**A target ionisation energy among films that contain potassium**

Using GPAW and PBEsol, the ionisation energy of 10 films that contain potassium is calculated one candidate at a time until a value of 5.69 eV within 0.07 eV is found.

The table below lists the band gap of each candidate, taken from earlier calculations.

| candidate | crystal structure | film | band gap (eV) |
|---|---|---|---|
| KSnAs(10-10) | P6_3mc | 3.6 Å | 0.6 |
| KGaF4(100) | I-4m2 | 11.2 Å | 4.9 |
| KY2AgO4(010) | C2/m | 6.8 Å | 2.6 |
| KNaI2(11-20) | R-3m | 9.4 Å | 3.4 |
| KI(001) | rock salt | 14.0 Å | 4.0 |
| KBiS2(11-20) | R-3m | 10.2 Å | 1.2 |
| K4HgP2(11-20) | R-3m | 5.6 Å | 0.6 |
| K2PtH4(100) | I4/mmm | 14.2 Å | 2.4 |
| K5Br2Cl3(100) | Immm | 9.0 Å | 4.2 |
| KAlTe2(101) | I4/mcm | 8.0 Å | 2.0 |

Among films that contain potassium, a larger band gap has mostly gone with a higher ionisation energy in earlier results. The choice of candidate is guided by this. Calculation of the first candidate, K4HgP2(11-20), yields 2.14 eV. With the result too low, KI(001) is calculated next, as its band gap of 4.0 eV is larger. The value obtained is 5.74 eV. This result is close enough to 5.69 eV, and the crystal is taken as the one sought. In total, two runs were made.